### The effective hole mass of crystals that contain nitrogen: a targeted search

This protocol describes a search through 12 crystals that contain nitrogen for an effective hole mass of 2.810 mₑ, within 0.050 mₑ. The candidates are calculated one by one with VASP at the PBE level.

The following table gives, for each candidate, the band gap as found in earlier calculations.

| candidate | band gap (eV) |
|---|---|
| ScAl2Ga3N6 (P3m1) | 2.429 |
| Hf5GeN8 (I-4) | 1.782 |
| Hf4SN4O (Cm) | 3.032 |
| Sc2Ga2InN5 (R-3m) | 0.963 |
| Y2ScAlN4 (R-3m) | 0.312 |
| Al3GaIn2P3N3 (Cm) | 0.831 |
| GaInBN3 (Cm) | 1.241 |
| YAlN2 (P-6m2) | 0.318 |
| ScAl2Ga4InN8 (I-4m2) | 1.687 |
| Y6AlN7 (C2/m) | 0.399 |
| LaSc2In2N5 (R3m) | 0.931 |
| Y2Sc3AlIn2N8 (Pmm2) | 0.917 |

For crystals that contain nitrogen, earlier results indicate that the effective hole mass is mostly larger when the band gap is larger. The next candidate is chosen with this in mind. We start with Y2ScAlN4 and obtain an effective hole mass of 0.406 mₑ. Too low. The next candidate should have a larger band gap, so we take Hf4SN4O, whose band gap is 3.032 eV. Result: 2.815 mₑ. This crystal is therefore the one we were looking for, and the search ends after two runs.